Which of 12 crystals that contain aluminium has an electronic permittivity of 3.6, within 0.2? The electronic permittivity is calculated for one candidate at a time with PBE in VASP 6.6.1. The minimum direct gap of each candidate, known from earlier calculations, is listed below.

| candidate | minimum direct gap (eV) |
|---|---|
| GaAlN2 (P4/mmm) | 2.0 |
| Al3InP4 (Amm2) | 1.5 |
| Al3BiO6 (R3) | 2.8 |
| LiAlO2 (P6_3/mmc) | 3.9 |
| NaAlSi2O6 (C2/c) | 5.2 |
| AlGaCu2O4 (C2/m) | 1.4 |
| AlCl3 (R-3c) | 3.2 |
| Na2ZrAlBO6 (R3m) | 3.0 |
| YAlO3 (P3m1) | 2.9 |
| ZnAl4CdO8 (F-43m) | 3.1 |
| ScAlGa2N4 (R3m) | 2.0 |
| AlGaB2N4 (P3m1) | 3.7 |

For crystals that contain aluminium, earlier results indicate that the electronic permittivity mostly falls as the minimum direct gap rises: a larger minimum direct gap usually means a lower electronic permittivity. This informs the selection.

AlGaCu2O4 is taken first and gives 5.6. To lower the result, Al3BiO6, with a larger minimum direct gap of 2.8 eV, is calculated next: 4.7. The value is too high. AlCl3 is calculated next, because its minimum direct gap of 3.2 eV is larger. The result is 3.7. It is thus the crystal sought, found after three runs.